The search covers 12 crystals of space group P-42m, with an elastic constant C44 of 56.86 GPa, within 4.00 GPa, as the aim. One candidate at a time is calculated with PBEsol in VASP.

For each candidate the mean nearest-neighbour distance is known from earlier calculations and appears in the following table.

```
candidate  mean nearest-neighbour distance (Å)
Y2ScAlN4                                  2.05
ScAl2GaN4                                 1.94
Al4SbAsP2                                 2.44
Al2HgTe4                                  2.67
Cd4TeSe2S                                 2.61
Al4AsPN2                                  2.07
AlGa2BN4                                  1.74
Zr3HfO8                                   2.07
In4SbAs2P                                 2.62
Ga4SbAs2P                                 2.44
AlGa2InP4                                 2.39
Al4SbAs2P                                 2.45
```

Among crystals of space group P-42m, a larger mean nearest-neighbour distance has mostly come with a lower elastic constant C44 in earlier results, which guides the selection. The calculation for Ga4SbAs2P, taken first, yields 51.33 GPa. The result is too low, which points to a smaller mean nearest-neighbour distance. The next candidate is therefore Al4AsPN2, with a mean nearest-neighbour distance of 2.07 Å, and it gives 77.44 GPa. A straight line through the last two results puts the target at a mean nearest-neighbour distance of about 2.36 Å. Of the crystals left, AlGa2InP4 comes nearest, at 2.39 Å, and gives 56.97 GPa. The crystal sought is thus found, its value meeting the target of 56.86 GPa within the tolerance.